## Finding the pressure that gives Li2WSnO6 (P4/m) the wanted lattice parameter a

At which pressure does the lattice parameter a of Li2WSnO6 (P4/m) reach 5.3759 Å, within 0.0060 Å? I answer this question with PBEsol calculations in the unnamed code. For this question, I am limited to 0, 2.5, 5 and 10 GPa.

I start with a run at 5 GPa and obtain 5.3101 Å. My result is too low at this point. Since pressure usually shortens the lattice parameters, the next setting should be 0 GPa. It gives 5.3755 Å. This is within the tolerance, so the search ends here.